Goal: find which of 14 crystals that contain tungsten has a minimum direct gap of 1.14 eV, within 0.04 eV. Candidates are calculated one at a time with rev-vdW-DF2 in Quantum ESPRESSO. Structures come from an earlier relaxation with PBE+D3(BJ).

Known mean atomic masses of the candidates:

| candidate | mean atomic mass (u) |
|---|---|
| W2SeS3 (Pm) | 90.47 |
| WMoSe2S2 (R3m) | 83.64 |
| W2TeS3 (Imm2) | 98.58 |
| WMoSe4 (P-6m2) | 99.28 |
| W3MoSe8 (Pmm2) | 106.60 |
| W2Mo2SeS7 (Cm) | 71.91 |
| W3MoTe2Se6 (Pmm2) | 114.71 |
| WSeS (R3m) | 98.29 |
| W2Mo2Se7S (P3m1) | 95.37 |
| WTeSe (P6_3mc) | 130.14 |
| W3MoS8 (P-6m2) | 75.33 |
| WMoS4 (P-6m2) | 68.01 |
| W3MoS8 (Imm2) | 75.33 |
| WS2 (P6_3/mmc) | 82.65 |

Earlier results for crystals that contain tungsten show that those with a higher mean atomic mass mostly have a smaller minimum direct gap. This guides the choice.

WMoSe4 comes first and gives 1.34 eV.

Since the value is too high, we pick W3MoTe2Se6 (Pmm2), whose mean atomic mass is higher at 114.71 u. The result is 0.82 eV.

A linear estimate from the last two results places the target near a mean atomic mass of 105.21 u. The closest remaining candidate is W3MoSe8, at 106.60 u, which gives 1.06 eV.

With all three runs done, the search has not reached its target of 1.14 eV. The mean atomic mass sought should fall between 99.28 u and 106.60 u, as the results and the search rule indicate, but the untried candidates all lie outside that range. The closest value, 1.06 eV, belongs to W3MoSe8.